# Finding a target surface energy among films with (100) faces that contain tin

This search goes through 14 films with (100) faces that contain tin, calculating the surface energy of each in turn with PBEsol in VASP, until one reaches 0.957 J/m² within 0.040 J/m².

Listed below is the mean nearest-neighbour distance for each candidate, taken from earlier calculations.

```
candidate,crystal structure,film,mean nearest-neighbour distance (Å)
CuAuSn(100),I4/mmm,8.1 Å,2.626
CuSnO2(100),I4mm,3.8 Å,1.967
Sn7Se5S2(100),C2/m,8.4 Å,2.723
Sn4PbTe4Se(100),I4/mmm,4.4 Å,2.914
AgAuPdSn(100),Pmn2_1,4.7 Å,2.794
NaSn2(100),Fmmm,7.0 Å,3.134
BaSn(100),Cmcm,10.7 Å,3.217
AgAuSn(100),I4mm,9.2 Å,2.802
SnPb4Se5(100),I4/mmm,4.3 Å,2.803
Sc2Ni2Sn(100),P4/mbm,7.0 Å,2.540
Cu2AgSn(100),Pmn2_1,8.9 Å,2.651
CuAgAu2Sn2(100),Immm,6.0 Å,2.683
PdSn(100),Pnma,9.1 Å,2.667
ZrCuSn2(100),P4/nmm,8.3 Å,2.744
```

The choice is guided by earlier results for films with (100) faces that contain tin: where the mean nearest-neighbour distance is larger, the surface energy is mostly lower.

First up: Sc2Ni2Sn(100), with a surface energy of 1.638 J/m².

Above target, so the search moves to a larger mean nearest-neighbour distance: Sn4PbTe4Se(100) at 2.914 Å gives 0.262 J/m².

Linear estimate: a mean nearest-neighbour distance near 2.725 Å. The closest remaining candidate is Sn7Se5S2(100) at 2.723 Å, which yields 0.363 J/m².

Too low. Turning to a smaller mean nearest-neighbour distance, the next candidate is CuAuSn(100) (2.626 Å), which gives 0.951 J/m².

That matches the target of 0.957 J/m², so this is the crystal the search was looking for. Total: four runs.